A crystal with a volume per atom of 17.532 Å³, within 0.200 Å³, is sought among 13 crystals of space group P4/mmm. One candidate at a time is calculated with HSE06 in the unnamed code.

The mean atomic mass is available for all candidates and appears in the following table.

```
candidate	mean atomic mass (u)
Ti3Cu2Mo	61.1
AgPt	151.5
VAu3	160.5
ZnCdO2	52.4
ScZnAu6	161.5
Rh2WMo	121.4
TaAlCu2	83.8
InSb2BrO4	62.8
BaSrO2	64.2
NiPt	126.9
Ga2PN	46.1
Al2PtRu	87.5
CdSnSe2	97.3
```

We rely on a trend found in earlier results for crystals of space group P4/mmm. A higher mean atomic mass there mostly comes with a larger volume per atom. This trend informs which candidate to try.

The search starts with VAu3, which gives 16.934 Å³.

Since the value is too low, ScZnAu6 is taken next for its higher mean atomic mass of 161.5 u. The result is 17.508 Å³.

The target is met by ScZnAu6, at 17.508 Å³. In total, two runs were made.